We searched for the pressure that brings the lattice parameter a of Sr2ZnN2 (I4/mmm) to 3.60 Å within 0.01 Å, calculating each setting with PBE+D4 in CP2K. Calculations are available only at 0, 5, 10 and 20 GPa, so the answer is limited to these settings.

The first run, at 0 GPa, gives 3.86 Å. Given that pressure usually shortens the lattice parameters, a value that is too high points toward 10 GPa, and the run there gave 3.70 Å.

By a linear estimate from the last two results the target lies near 16.3 GPa, so the next run was at 20 GPa, the closest available, giving 3.60 Å. The target, 3.60 Å, is thus reached within the tolerance after three runs, and the search ends.